Strain along [100] under uniaxial stress as a means of setting the uniaxial stress of Si5GeN8 (Pm)

This section determines the strain along [100] under uniaxial stress at which Si5GeN8 (Pm) attains a uniaxial stress of -3.918 GPa, within 0.400 GPa, using PET-MAD-S 1.6 calculations carried out in UPET 0.3.1. Calculations are available at -1.5, -0.75, +0.75 and +1.5 % and at no other settings.

Starting at +1.5 % gives a value of 4.282 GPa. It is known that more stretching needs more tensile stress. Given a value that is too high, the search turns to -0.75 %, where the result is -1.966 GPa. A linear estimate from the last two results puts the target near -1.45 %. The closest setting that can be used is -1.5 %, where the result is -4.028 GPa. Here the result agrees with the target of -3.918 GPa to within the tolerance, and the search closes after three runs.